Finding the pressure at which ZrHfPb2O6 (P4/mmm) reaches a given volume per atom

At which pressure does the volume per atom of ZrHfPb2O6 (P4/mmm) come to 14.04 Å³, within 0.04 Å³? This is found out here by a series of calculations with PBE, carried out in Quantum ESPRESSO 7.5. It should be kept in mind that runs are possible at 0, 3, 6 and 9 GPa and at no other settings.

A value of 14.55 Å³ is found in the first run, which is made at 0 GPa. The result obtained so far is too high. This can be corrected by using the fact that pressure lowers the volume per atom. On that basis 3 GPa is chosen, giving 14.29 Å³.

The next setting is found with a straight line through the last two runs, which meets the target at about 5.9 GPa. At 6 GPa, the nearest setting available, a value of 14.05 Å³ is obtained. The target is therefore met within the tolerance, and the search ends here after three runs.